### Matching a wanted volume per atom in NaH2ClO (Cmcm) by changing the pressure

For NaH2ClO (Cmcm), I look for the pressure at which the volume per atom comes to 13.57 Å³, within 0.10 Å³, using PET-OMat-S in UPET 0.3.1. Keep in mind that the setup allows 0, 1.5, 3 and 4.5 GPa and nothing else.

Starting at 0 GPa, I get a value of 14.49 Å³. So far the value comes out too high. I choose 1.5 GPa next because pressure lowers the volume per atom, and it gives 13.60 Å³. That is within the tolerance, and the search stops here.